**Which of the crystals that contain scandium has the wanted longitudinal speed of sound**

The task is to find, among 13 crystals that contain scandium, one whose longitudinal speed of sound is 9.9 km/s to within 0.2 km/s. Each candidate is calculated separately with PET-MAD-S 1.6 in UPET 0.3.1.

The following table gives the known mean atomic mass for each candidate.

```
candidate      structure  mean atomic mass (u)
Sc2CN             P4/mmm                 28.98
ScAuGe      half-Heusler                104.85
ScAl3C3         P6_3/mmc                 23.13
Sc3AgN             Pm-3m                 51.35
ScAlGa2N4             Pm                 33.43
ScInAg2S4            I-4                 62.97
ScAgS2             I-42d                 54.24
ScAl2In3N6          P31m                 43.95
Y2Sc2InN5           Immm                 45.26
Sc4ZnCdSe8            C2                 70.67
Y3ScGa2N6             Cm                 44.60
BaScGeH            P-6m2                 63.98
Sc2TaNbN4          P-6m2                 52.47
```

Among crystals that contain scandium, a higher mean atomic mass mostly goes with a lower longitudinal speed of sound, according to earlier results. We use this to choose the next candidate. The search starts with ScInAg2S4, which gives 4.0 km/s. This is too low, so the next candidate should have a lower mean atomic mass: ScAl3C3, with 23.13 u. It gives 10.0 km/s. This is the crystal we were looking for, so the search ends here.